The aim was to identify, among 11 crystals of space group Cm, a crystal whose band gap is 1.3 eV to within 0.1 eV, with each candidate calculated in turn by r2SCAN in the unnamed code. The crystal structures used in these calculations had previously been relaxed at the PBE level.

The table below gives the known mean atomic mass for all candidates.

```
candidate	mean atomic mass (u)
Na4SiGeS5O	30.75
HfTa4NbN6	89.94
Mg3ZnCd2Hg2Se8	87.25
MnSnBi2O6	68.76
VCrCd2Pt2	119.65
Ge2Sb2Te5	114.09
Y2TaAsO8	46.81
Zn6Al3GaO12	33.41
Al5Sb2As2P	55.92
Al2AsP	39.96
Mg7HgSe2S6	45.06
```

Earlier results for crystals of space group Cm show that those with a higher mean atomic mass mostly have a smaller band gap. This guides the choice among the candidates.

The search starts with Ge2Sb2Te5, which yields a band gap of 0.0 eV. The value lies below the target, and the next candidate, Mg3ZnCd2Hg2Se8, has a lower mean atomic mass of 87.25 u. It yields 1.2 eV. As this value agrees with 1.3 eV within the tolerance, this is the crystal sought, and the search ends here.